At which biaxial strain in the (0001) plane does the band gap of Y2O3 (R-3c) reach 4.32 eV, within 0.02 eV? I answered this with PBEsol calculations in SIESTA. Runs are possible at -1.5, -0.75, 0, +0.75 and +1.5 % and at no other settings.

First run: −1.5 %, result 4.60 eV. The next run uses −0.75 % and gives 4.50 eV. I chose it because the first run, made at the extreme setting, gave a result that was too high, so only settings on one side were left. From a linear estimate over the last two runs, the target should be near +0.60 %. The nearest setting I can use is +0.75 %: 4.31 eV. That is close enough to 4.32 eV, so I ended the search here.